# Selecting from crystals of space group P4/nmm by shear modulus

Task: among 8 crystals of space group P4/nmm, find one whose shear modulus is 28.7 GPa, within 0.8 GPa. Candidates are computed one after another. We use r2SCAN in GPAW 26.7.0. From earlier calculations we have the following volumes per atom.

| candidate | volume per atom (Å³) |
|---|---|
| KNaSe | 31.424 |
| NaTiAs | 20.980 |
| NaCuS | 16.695 |
| NaCuSe | 18.790 |
| KMnAs | 24.720 |
| CoSiGe | 13.580 |
| CsLiBr2 | 33.593 |
| CsLiCl2 | 28.431 |

The choice rests on earlier results for crystals of space group P4/nmm. There, a larger volume per atom mostly comes with a lower shear modulus.

The search begins with NaCuSe. It gives 23.3 GPa. This is too low. So a crystal with a smaller volume per atom comes next. That is NaCuS, with a volume per atom of 16.695 Å³. It gives 29.0 GPa. That is the crystal we wanted. The search took two runs.